We want the pressure that brings the volume per atom of Na4IrO4 (I4/m) to 11.5 Å³, to within 0.1 Å³. Calculations with PBEsol in VASP are used to find it. In this workflow the setting can take the values 0, 5, 10 and 15 GPa and nothing in between.

A first run at 0 GPa yields 13.1 Å³. The current value is too high. Since pressure lowers the volume per atom, the next setting has to lie on the side that corrects this, which is 5 GPa. It gives 12.2 Å³. Fitting a straight line to the last two runs places the target at about 8.9 GPa. We take 10 GPa, the nearest available setting, which yields 11.5 Å³. That is close enough to 11.5 Å³ to fall within the tolerance, and the search stops after three runs.

The following table gives each run from the steps above, in the order in which they were made.

```
pressure (GPa)  volume per atom (Å³)
0                               13.1
5                               12.2
10                              11.5
```